The aim is to find, among 11 crystals of space group P4/mmm, one with an effective electron mass of 0.213 mₑ to within 0.010 mₑ. Each candidate is calculated in turn with PBEsol in VASP 6.6.1. Before these calculations, all structures were relaxed with a different method, PBE. Known values of the minimum direct gap, from earlier calculations, are as follows:

| candidate | minimum direct gap (eV) |
|---|---|
| Sr2HfPbO6 | 1.0 |
| SrCaZr2O6 | 3.6 |
| CsCa2Nb3O10 | 2.0 |
| SrSn2PbO6 | 1.8 |
| SrMgF4 | 5.6 |
| SrHfAl2O6 | 2.7 |
| ZrSnPb2O6 | 2.3 |
| BaCaSn2O6 | 0.9 |
| SrMgCl4 | 3.1 |
| Ba2ZrTiO6 | 2.2 |
| LaLuAl2O6 | 3.6 |

Candidates are chosen using a trend seen in earlier results for crystals of space group P4/mmm. Those with a larger minimum direct gap mostly show a larger effective electron mass.

The first candidate is SrCaZr2O6, and its effective electron mass comes out as 0.502 mₑ. This is too high, so the next candidate has a smaller minimum direct gap: Sr2HfPbO6, with 1.0 eV. It gives 0.200 mₑ. This is too low, so the next candidate has a larger minimum direct gap: SrSn2PbO6, with 1.8 eV. It gives 0.212 mₑ. With this, the crystal that was looked for is found.